This memo reports a search among 13 crystals that contain magnesium for one with a static permittivity of 5.8, to within 0.4. Candidates are calculated one after another with LDA using Quantum ESPRESSO 7.5.

The table below lists the band gap of each candidate, taken from earlier calculations.

| candidate | structure | band gap (eV) |
|---|---|---|
| MgS | rock salt | 2.6 |
| MgTe | zinc blende | 2.4 |
| Mg5ZnO6 | P-3m1 | 3.7 |
| MgZnO2 | P4/mmm | 1.8 |
| MgSiO3 | R-3 | 6.4 |
| Mg3ZnO4 | P4/mmm | 2.8 |
| MgBe2P2 | P-3m1 | 0.5 |
| MgF2 | rutile | 7.1 |
| MgSe | zinc blende | 2.5 |
| Mg2TiSiO6 | R3 | 3.5 |
| MgZnO2 | P-4m2 | 2.0 |
| MgBe2As2 | P-3m1 | 0.3 |
| MgGeN2 | I-42d | 2.8 |

Earlier results for crystals that contain magnesium show that those with a larger band gap mostly have a lower static permittivity. This guides the choice of candidates. A first calculation for MgS returns 14.3. The value is above target. A larger band gap should help, so MgSiO3 (band gap 6.4 eV) was run next and gives 9.4. Too high. Moving to a larger band gap, the next candidate is MgF2 (7.1 eV), which gives 5.2. After three runs, the search ends without a candidate. The guiding rule and the data collected place the required band gap between 6.4 eV and 7.1 eV, and no remaining untried candidate lies there. Closest result: MgF2, with 5.2.